## Tuning the mean nearest-neighbour distance of AlCo (CsCl type) by pressure

Here we look for the pressure at which the mean nearest-neighbour distance of AlCo (CsCl type) equals 2.4091 Å, within 0.0020 Å, based on PBEsol calculations in ABINIT. Runs are available only at the following settings: 0, 2.5, 5 and 10 GPa.

The search starts at 0 GPa, which gives 2.4484 Å. So far the result is too high. It is known that pressure usually brings the atoms closer together, which points the search toward 2.5 GPa. That run gives 2.4383 Å. From a straight line through the two latest results, the target should be reached at roughly 9.7 GPa. At 10 GPa, the nearest setting available, the result is 2.4104 Å. That is within the tolerance, so the search ends here.